## Search over thickness of a film with (001) faces for the minimum direct gap of BaBr2 (Pnma)

At which thickness of a film with (001) faces does the minimum direct gap of BaBr2 (Pnma) reach 5.4 eV, within 0.1 eV? Calculations with r2SCAN in VASP 6.6.1 answer this. The available settings are limited to 4.9, 9.9, 14.8 and 19.7 Å.

The run at 19.7 Å comes first and gives 4.9 eV. The starting setting lay at the limit of the range, and its value was below the target. All remaining candidates lay on one side of it. 14.8 Å was tried next and gave 5.0 eV. Continuing in the same direction, the next run at 9.9 Å gives 5.3 eV. This is within the tolerance. The search ends after three runs.